**Solving for the biaxial strain in the (010) plane at which GeSnO4 (Cmmm) reaches a target in-plane stress**

We seek the biaxial strain in the (010) plane at which GeSnO4 (Cmmm) has an in-plane stress of -7.853 GPa, within 1.000 GPa. The calculations use CHGNet 0.3.0 in the chgnet package. We can run the calculation at -3, -1.5, +1.5 and +3 %, and at no other setting.

The first run is at +1.5 %. It gives 6.768 GPa. The value so far is too high. We know that more stretching needs more tensile stress. The next setting is therefore -1.5 %. It gives -7.953 GPa. This is close enough. The search is complete after two runs.